Screening films that contain boron for a target maximum atomic spin moment

The question is which of 10 films that contain boron has a maximum atomic spin moment of 2.5 μB, within 0.1 μB. The maximum atomic spin moment is calculated for one candidate at a time with r2SCAN in VASP. Prior to these calculations, the geometries were relaxed using another method, PBEsol. From earlier calculations, density of states near the Fermi level is available for every candidate and is given in the table below.

| candidate | crystal structure | film | DOS within 0.2 eV of the Fermi level (states/eV per atom) |
|---|---|---|---|
| Mn2B(100) | I4/mcm | 7.5 Å | 0.641 |
| FeB4(001) | Pnnm | 7.5 Å | 0.204 |
| FeNiB2(010) | Pmc2_1 | 7.8 Å | 0.313 |
| Fe4B3(001) | C2/c | 11.1 Å | 0.487 |
| Fe3NiB4(001) | – | 8 Å, Ni at the surface | 0.390 |
| Cr3W2B10(11-20) | – | 7 Å, W at the surface | 0.363 |
| MnB(001) | Pnma | 8.1 Å | 0.497 |
| FeNiB(110) | Fmmm | 3.6 Å | 0.661 |
| Fe2MoB4(001) | Immm | 18.8 Å | 0.376 |
| AlFe2B2(100) | Cmmm | 8.7 Å | 0.486 |

The choice was guided by a trend seen in earlier results for films that contain boron: a higher density of states near the Fermi level mostly comes with a larger maximum atomic spin moment. AlFe2B2(100) was calculated first and gives 1.9 μB. Too low a value is obtained, so the search moves to a higher density of states near the Fermi level. Mn2B(100), at 0.641 states/eV per atom, gives 3.4 μB. The linear estimate based on the last two points gives a density of states near the Fermi level of about 0.548 states/eV per atom. Among the candidates not yet calculated, MnB(001) is closest at 0.497 states/eV per atom. It gives 3.2 μB. Too high a value is obtained, so the search moves to a lower density of states near the Fermi level. Fe4B3(001), at 0.487 states/eV per atom, gives 2.7 μB. No crystal meeting the criterion was identified in four runs. The required density of states near the Fermi level is estimated to lie between 0.486 states/eV per atom and 0.487 states/eV per atom, judging from the results obtained and the rule followed in the search. None of the candidates not yet computed has a value in that range. The best result was recorded for Fe4B3(001): 2.7 μB.